Search among crystals of four elements for a target minimum direct gap

This entry searches 10 crystals of four elements for a minimum direct gap of 2.75 eV within 0.10 eV. Each candidate is calculated in turn with PBE in Quantum ESPRESSO. The candidates and their mean atomic masses, known in advance:

| candidate | structure | mean atomic mass (u) |
|---|---|---|
| Ge2Sn2Te3S | Cm | 100 |
| RbLiNb2O6 | R3 | 37 |
| SnPb4SeS4 | I4mm | 115 |
| Ba3ZnP2Te | P4/mmm | 95 |
| Al3Ga2As2P3 | Imm2 | 46 |
| NaLaSn2O6 | Fm-3m | 50 |
| KLiSnN2 | P-4m2 | 39 |
| ZrHfSi2O8 | I-4m2 | 38 |
| RbLiTa2O6 | R3m | 55 |
| AlIn3As2P2 | Amm2 | 73 |

Earlier results for crystals of four elements show that those with a higher mean atomic mass mostly have a smaller minimum direct gap. This trend guides the choice of candidates, and it applies only to crystals of four elements.

Ba3ZnP2Te comes first and gives 0.74 eV. Too low: the search moves to a lower mean atomic mass, choosing RbLiTa2O6 (55 u). The result is 2.76 eV. This crystal is the one sought, and the search ends after two runs.